**Finding the strain along [110] under uniaxial stress that gives Al4SbAsP2 (P-42m) a chosen mean nearest-neighbour distance**

At which strain along [110] under uniaxial stress does the mean nearest-neighbour distance of Al4SbAsP2 (P-42m) equal 2.449 Å, within 0.001 Å? Calculations with PBE+D3 in SIESTA 5.4.2 settle it. The search is limited to -3.6, -2.4, -1.2 and 0 %. Runs cannot be made at any other setting.

First run: at -3.6 %, the value is 2.436 Å. The value so far is too low. It is known that stretching a crystal usually moves its atoms apart. The next setting is therefore -1.2 %. It gives 2.449 Å. This is within the tolerance. The search ends.